We want to find the biaxial strain in the (100) plane at which Sr2ZrTiO6 (I4/m) has a mean nearest-neighbour distance of 2.1050 Å, allowing a tolerance of 0.0010 Å. The calculations use PBEsol in VASP. The available settings for this search are -0.75, 0, +0.75 and +1.5 %, so the answer has to be taken from these alone.

The initial setting is 0 %, and it gives 2.0993 Å.

With the value too low, the choice of the next setting follows from the fact that stretching a crystal usually moves its atoms apart. Accordingly, +0.75 % is tried next, and it yields 2.1046 Å. This lies within the tolerance, which completes the search.